A search over the strain along [100] under uniaxial stress for a chosen minimum direct gap of SiGeO4 (P2_1/c)

Using mBJ in VASP 6.6.1, we seek the strain along [100] under uniaxial stress for which the minimum direct gap of SiGeO4 (P2_1/c) comes to 4.503 eV, allowing a tolerance of 0.005 eV. The crystal structures used here had been relaxed beforehand with a different method, PBE. Runs were possible at -1, -0.5, 0, +0.5 and +1 % and at no other settings, which limits the question to these points.

The first run, at 0 %, gives 4.519 eV. The value is too high. Because one run cannot indicate the direction, a second one at -1 % is needed, and it gives 4.579 eV. From the last two runs, a linear estimate puts the target at roughly +0.27 %. At +0.5 %, the closest setting available, the result is 4.492 eV. Although the results for the adjacent settings 0 % and +0.5 % enclose the target of 4.503 eV, both lie outside the tolerance, so the search found no suitable setting. The closest is +0.5 %, with 4.492 eV, and a straight-line estimate puts the crossing at about +0.30 %.